# The Debye temperature of crystals of 5 elements and how to select by it

We want to find, among 12 crystals of 5 elements, a crystal with a Debye temperature of 262 K, allowing 20 K either way. The Debye temperature is calculated one candidate after another with MACE-MPA-0+D3(BJ) in MACE.

The table below gives the mean atomic mass of each candidate, which is known in advance.

| candidate | mean atomic mass (u) |
|---|---|
| BaSrZrSnO6 (P4mm) | 53 |
| Lu2AlGaIn2N6 (Pm) | 63 |
| Hg2GeSnAsP3 (P1) | 95 |
| Al3In3Sb2As2P2 (Cm) | 73 |
| LiInBi4Sb4Te14 (P2/m) | 135 |
| AlGa3In2Sb2As4 (Cm) | 84 |
| Ba2SrZrTi2O9 (P-3m1) | 46 |
| KLaHfSnO6 (P4/mmm) | 57 |
| In3Sb3Te5SeS3 (Cm) | 102 |
| ScZn2Al2InO8 (C2/m) | 34 |
| Mg2Zn4GaIn3O12 (Pm) | 42 |
| Zr3Hf3S2N6O (Cm) | 65 |

Earlier results for crystals of 5 elements show that mean atomic mass and Debye temperature mostly move in opposite directions, so that a higher mean atomic mass tends to go with a smaller value of Debye temperature. We use this to guide the choice among the candidates.

First we calculate Lu2AlGaIn2N6 and obtain a Debye temperature of 505 K.

The value lies above the target, so the next candidate should have a higher mean atomic mass. We take In3Sb3Te5SeS3, with 102 u, and obtain 162 K.

A straight line through the last two results puts the target at a mean atomic mass of about 91 u. Of the candidates left, Hg2GeSnAsP3 comes nearest with 95 u, and it gives 194 K.

If the last two results are joined by a straight line, the target falls at a mean atomic mass of about 80 u. The remaining candidate closest to this is AlGa3In2Sb2As4, with 84 u, and we find 250 K.

This crystal is therefore the one we were looking for.